## Searching films that contain magnesium for a crystal with the wanted ionisation energy

Among 11 films that contain magnesium, I look for one with an ionisation energy of 6.214 eV, within 0.060 eV, calculating one candidate at a time with LDA in SIESTA 5.4.2. The geometries are those relaxed with r2SCAN, a separate step with another method. The band gap of each candidate is known from earlier calculations and appears in the table below.

```
candidate	crystal structure	film	band gap (eV)
MgHgTe2(11-20)	R3m	9.2 Å	1.480
Mg2TaN3(010)	C2/m	9.2 Å	0.560
MgHf2O5(001)	Cmcm	15.5 Å	3.845
Mg2Zn2CdTe5(010)	Imm2	4.4 Å	2.308
MgZn4S5(100)	Imm2	5.7 Å	2.772
MgPb3S4(10-10)	R-3m	3.5 Å	0.269
Mg2SeS(110)	P4/mmm	10.6 Å	2.297
MgCd4Te4S(010)	Cm	9.1 Å	1.678
MgSc2GeO6(010)	P2_1/c	10.6 Å	3.041
Mg3HgSe2S2(11-20)	P3m1	10.4 Å	1.890
MgZnCd3Te5(11-20)	R3m	4.5 Å	2.361
```

I let earlier results for films that contain magnesium guide the choice. In those, the ionisation energy is mostly higher where the band gap is larger.

For MgCd4Te4S(010), the first candidate, the ionisation energy comes out at 5.717 eV. Too low, so I move to a larger band gap. MgZnCd3Te5(11-20) has 2.361 eV and comes out at 5.660 eV. The result for MgZnCd3Te5(11-20) moves away from the target, against the rule of thumb, so the band gap is not all that counts. Since the result lies below the target, I pick MgSc2GeO6(010), whose band gap is larger at 3.041 eV. It gives 6.539 eV. The linear estimate from the last two results points to a band gap of about 2.790 eV. MgZn4S5(100) is nearest among those left, with 2.772 eV, and comes out at 6.239 eV. It falls within the tolerance, so this crystal is the one, found after four runs.